For 12 crystals that contain nitrogen, the aim is to find one with a transverse speed of sound of 2.91 km/s (tolerance 0.08 km/s). The transverse speed of sound was obtained one candidate at a time, using PET-OMAD-S in UPET 0.3.1.

Values of volume per atom known from earlier calculations are listed below for each candidate:

\begin{tabular}{lr}
\hline
candidate & volume per atom (Å³) \\
\hline
HfNb2N3 (P4/mmm) & 10.83 \\
AlGa2As2N (I-4m2) & 18.39 \\
Sc3AlGaIn3N8 (Cm) & 11.11 \\
Cu2IN (C2) & 19.30 \\
Zn4Si3GeN8 (P-4) & 10.50 \\
AlIn2AsN2 (I-4m2) & 16.83 \\
ZrTaN2 (P-6) & 11.85 \\
Ta6CN2 (P312) & 13.25 \\
AlGa3InN5 (R3m) & 11.99 \\
Hf2NbCN2 (P3m1) & 11.35 \\
HfTiWN3 (P3m1) & 10.23 \\
AlMoN2 (P4/mmm) & 9.32 \\
\hline
\end{tabular}

Among crystals that contain nitrogen, transverse speed of sound mostly falls as volume per atom rises according to earlier results. This trend was used to pick the next candidate. A first calculation for Hf2NbCN2 yields 3.69 km/s. This is too high, so a crystal with a larger volume per atom is taken next: Ta6CN2, with a volume per atom of 13.25 Å³. It gives 2.92 km/s. This crystal meets the tolerance and is the one that was looked for.